# Reaching a set mean nearest-neighbour distance in MgZnBi4O12 (Pm) by varying the biaxial strain in the (001) plane

Which biaxial strain in the (001) plane puts the mean nearest-neighbour distance of MgZnBi4O12 (Pm) at 2.099 Å, within 0.001 Å? Calculations with PET-OMat-S+D3(BJ) in UPET settle it. Runs are only available at -1.6, -0.8, 0, +0.8 and +1.6 %.

A first run at 0 % gives 2.107 Å. The value is too high, and since stretching a crystal usually moves its atoms apart, the next run uses -0.8 %. It gives 2.104 Å.

A linear estimate from the last two runs points to about -2.13 %, so I ran the nearest setting, -1.6 %: 2.099 Å. Close enough to 2.099 Å, so that ends the search after three runs.